Among 10 crystals that contain gallium, we search for a maximum zone-centre phonon frequency without LO shift of 345.09 cm⁻¹, with a tolerance of 20.00 cm⁻¹. The maximum zone-centre phonon frequency without LO shift is calculated for one candidate after another, with PW91 in VASP. Earlier calculations give the mean nearest-neighbour distance for each candidate. They are listed in the table below.

| candidate | structure | mean nearest-neighbour distance (Å) |
|---|---|---|
| GaN | wurtzite | 1.97 |
| GaAs | wurtzite | 2.48 |
| Li3GaPbTe4 | P-43m | 2.81 |
| GaFe3 | Fm-3m | 2.49 |
| Ga3W | I4/mmm | 2.72 |
| ScAl2GaN4 | P-42m | 1.95 |
| GaN | zinc blende | 1.97 |
| GaP | zinc blende | 2.38 |
| SrLi3GaTe4 | P-43m | 2.80 |
| GaSb | zinc blende | 2.69 |

For crystals that contain gallium, earlier results show that the mean nearest-neighbour distance and the maximum zone-centre phonon frequency without LO shift mostly move in opposite ways. So a larger mean nearest-neighbour distance points to a lower maximum zone-centre phonon frequency without LO shift. I chose candidates with this in mind.

The search begins with GaAs. Its maximum zone-centre phonon frequency without LO shift is 254.19 cm⁻¹. The result is below the target. The next candidate should have a smaller mean nearest-neighbour distance. We choose GaP, at 2.38 Å. It gives 344.11 cm⁻¹. The value is close enough to 345.09 cm⁻¹. This crystal is the answer.